**Density of Ga4AsP3 (Amm2) as a function of share of P replaced by N**

At which share of P replaced by N does the density of Ga4AsP3 (Amm2) reach 4.525 g/cm³, within 0.070 g/cm³? Calculations with PBEsol in VASP 6.6.1 answer this. Runs are available only at 0, 33.3, 66.7, 83.3 and 100 %.

The run at 83.3 % comes first and gives 5.638 g/cm³. Too high, but the direction is not yet known, so the next run is at 100 %. It gives 5.907 g/cm³.

A straight line through the last two runs reaches the target at about 14 %. The nearest available setting, 0 %, gives 4.476 g/cm³. This is within the tolerance. The search ends after three runs.